# On the choice of pressure that gives Ta2Mo2O11 (R-3m) a desired band gap

This section follows a search for the pressure that gives Ta2Mo2O11 (R-3m) a band gap of 3.760 eV, within 0.009 eV, the band gap being calculated with HSE03 in the unnamed code. It should be said that the structures were not relaxed in these calculations but had been relaxed beforehand with PBE+D3(BJ). Only the settings 0, 2, 4 and 8 GPa are open to calculation, which means that the value in question has to be located within this fixed set.

A first calculation at 8 GPa yields 3.895 eV. The search began at an end of the available settings, where the result proved too high. With every remaining option on the opposite side, the natural next step was 2 GPa, and it produced 3.789 eV. Drawing a straight line through the last two points, one expects the target near 0.4 GPa. The run at 0 GPa, the nearest setting to this, yields 3.744 eV. No available setting gives a result within the tolerance. The target 3.760 eV falls between the results for the neighbouring settings 0 GPa and 2 GPa, yet both remain too far from it. Of these, 0 GPa comes closest, at 3.744 eV. Interpolating linearly between them, the target would be reached near 0.7 GPa.